Candidates among films with (010) faces for a required electron affinity

An electron affinity of 3.57 eV, within 0.07 eV, was sought among 11 films with (010) faces by calculating one candidate at a time with PBEsol in VASP 6.6.1. The following table gives the band gap of the candidates, taken from earlier calculations.

| candidate | crystal structure | film | band gap (eV) |
|---|---|---|---|
| Si2Sn(010) | Imm2 | 12.3 Å, H-capped | 0.517 |
| ZnCdHg4Se6(010) | Cm | 19.2 Å | 0.260 |
| AlGa3As3P(010) | Cm | 9.9 Å | 0.714 |
| Sc2AlInN4(010) | Cm | 6.3 Å | 0.956 |
| Cd4TeSeS2(010) | Cm | 6.4 Å | 1.755 |
| Au2S3(010) | Fdd2 | 7.1 Å | 0.413 |
| Ge2N2O(010) | Cc | 10.8 Å | 1.917 |
| BiSbTe2S(010) | Pm | 10.5 Å | 0.533 |
| Sc4InN5(010) | Immm | 4.5 Å | 0.968 |
| Mg3Se2S(010) | Cmc2_1 | 3.6 Å | 3.243 |
| Si3GeC(010) | Cm | 3.5 Å | 0.830 |

In the search, use was made of the tendency, seen in earlier results for films with (010) faces, of a larger band gap to go mostly with a smaller electron affinity. The first candidate is Sc2AlInN4(010), whose electron affinity was calculated as 3.25 eV. Too low a result led to the choice of a crystal with a smaller band gap, namely BiSbTe2S(010) (0.533 eV), which yielded 4.41 eV. A straight line through the last two results places the target at a band gap of about 0.839 eV. Of the remaining candidates, Si3GeC(010) comes nearest (0.830 eV), and it gave 4.33 eV. A band gap between 0.830 eV and 0.956 eV was indicated for the wanted crystal by the results obtained so far and by the rule that guided the search. No remaining candidate has a band gap within that range, and the search was concluded with no crystal found after three runs. The closest value among the crystals examined was 3.25 eV, for Sc2AlInN4(010).